This search addresses the strain along [010] under uniaxial stress at which FeNiB (Ima2) attains a uniaxial stress of −2.950 GPa (tolerance 0.700 GPa), using UPET at the PET-OMat-S level. Calculations were restricted to -2.4, -1.2, +1.2 and +2.4 %.

A value of 6.348 GPa results from the initial calculation at +2.4 %. Because more stretching needs more tensile stress and the current value was too high, −1.2 % was chosen for the next run, giving −3.387 GPa. The tolerance is therefore satisfied, and the search was completed after two runs.